You vary the strain along [001] under uniaxial stress for TiCrN2 (P4/mmm) until its volume per atom comes to 8.930 Å³ within 0.008 Å³. The calculations run in MACE 0.3.16 with MACE-MPA-0. For this task, you pick your runs from 0, +1.2, +2.4 and +3.6 % and from nothing else.

The first run, at 0 %, gives 8.819 Å³. So far the result is too low. We know that stretching a crystal usually gives it more volume. This tells us which side to search, and the next run uses +1.2 %, which gives 8.870 Å³. From a linear estimate, the target lies at about +2.6 %. You run the nearest setting, +2.4 %, which gives 8.925 Å³. With this result the search is complete.

All runs from the steps above appear in the next table, in the order in which they were made.

```
strain (%)  volume per atom (Å³)
0                          8.819
1.2                        8.870
2.4                        8.925
```